Target: a band gap of 0.528 eV for CdSnO2 (P4mm), within 0.020 eV. The setting varied is pressure, and the band gap is calculated with r2SCAN+rVV10 using VASP 6.6.1. Only the following settings can be checked: 0, 1.5, 3 and 4.5 GPa.

A first calculation at 0 GPa returns 0.578 eV. Too high at the extreme setting means every candidate left lies on one side of it. The next run uses 1.5 GPa and returns 0.469 eV. Result of the search: no setting found. The target, 0.528 eV, falls between the values for the neighbouring settings 0 GPa and 1.5 GPa, and neither is close enough. 0 GPa is nearer, at 0.578 eV. Interpolating linearly, the target would be reached at about 0.7 GPa.